At which biaxial strain in the (0001) plane does the density of TaFeS4 (P-6m2) reach 6.15 g/cm³, within 0.03 g/cm³? Calculations with PBE+D3(BJ) in VASP 6.6.1 are used to answer this question. Calculations are available only at the following settings: -3, -1.5, 0, +1.5 and +3 %.

At 0 %, the starting point, the calculation returns 5.85 g/cm³.

It is well established that stretching a crystal usually lowers its density. As the current result was too low, the setting -1.5 % was the sensible next choice, and it returned 5.99 g/cm³.

A straight line through the last two runs reaches the target at about -3.2 %. The nearest available setting is -3 %, which gives 6.14 g/cm³.

With this result inside the tolerance, the search is complete after three runs.